I want the biaxial strain in the (0001) plane at which WC (WC type) has an in-plane stress of -4.7 GPa, to within 0.9 GPa. To find it, I run r2SCAN calculations in GPAW. I can only carry out calculations at -1, -0.5, +0.5 and +1 % and at no other setting.

A first run at -1 % yields -9.5 GPa. So far the value is too low. From physics, more stretching needs more tensile stress. I therefore continue with +0.5 %, and the result is 4.5 GPa.

The straight line through the last two runs crosses the target at about -0.49 %. I therefore calculate at -0.5 %, the nearest setting, which yields -4.7 GPa. This is within the tolerance, so the search ends here after three runs.